**Which of the crystals that contain strontium has the maximum zone-centre phonon frequency without LO shift we need**

This search covers 12 crystals that contain strontium and looks for a maximum zone-centre phonon frequency without LO shift of 253.20 cm⁻¹ within 20.00 cm⁻¹, using PET-OMAD-S as implemented in UPET 0.3.1 for one candidate after another. The table below lists the volume per atom of each candidate, taken from earlier calculations.

```
candidate              volume per atom (Å³)
Sr2Sn (Pnma)                         36.495
SrZn4S5 (R-3m)                       17.655
SrAgO2 (P4/mmm)                      14.504
SrSi2Sn2 (P-3m1)                     25.592
SrCo2Si2 (I4/mmm)                    15.871
SrBr2 (fluorite)                     32.483
Sr2CuCBr (P4/mmm)                    22.247
Sr2TlCdHg4 (R-3m)                    25.677
SrCN2 (R-3m)                         16.838
SrCu2Si2 (I4/mmm)                    16.828
NaSrAs (half-Heusler)                30.422
BaSrPd4P4 (C2/m)                     17.775
```

Among crystals that contain strontium, a larger volume per atom mostly goes with a lower maximum zone-centre phonon frequency without LO shift, according to earlier results. This tells us where to look first. The first candidate is SrAgO2. Its maximum zone-centre phonon frequency without LO shift comes out as 562.66 cm⁻¹. The result is above the target. We move to a larger volume per atom and pick BaSrPd4P4 (17.775 Å³), which gives 340.05 cm⁻¹. Too high. The next candidate is Sr2CuCBr, with a larger volume per atom of 22.247 Å³, and it gives 678.01 cm⁻¹. This goes against our rule of thumb: Sr2CuCBr took us away from the target. So the volume per atom is only a rough guide, and the search goes on. To bring the value down we choose a larger volume per atom: NaSrAs has 30.422 Å³ and gives 156.78 cm⁻¹. The result is below the target. We move to a smaller volume per atom and pick Sr2TlCdHg4 (25.677 Å³), which gives 123.35 cm⁻¹. The result for Sr2TlCdHg4 moved away from the target, against the rule of thumb, so the volume per atom is not all that counts. We carry on with the search. Since we fell short, we look for a smaller volume per atom. SrSi2Sn2, at 25.592 Å³, gives 262.33 cm⁻¹. This is close enough to the target of 253.20 cm⁻¹, and the search ends with this crystal after six runs.